The question here is at which strain along [100] under uniaxial stress the mean nearest-neighbour distance of AlCuTe2 (I-42d) reaches 2.5989 Å, within 0.0005 Å. We answer it with r2SCAN calculations in VASP 6.6.1. The calculations are restricted to the following settings: -1.6, -0.8, 0, +0.8 and +1.6 %.

We begin at +1.6 %, which yields 2.6014 Å. With the value too high, the choice of the next setting follows from the fact that stretching a crystal usually moves its atoms apart. Accordingly, +0.8 % is tried next, and it yields 2.5989 Å. This is within the tolerance, and the search ends with two runs in total.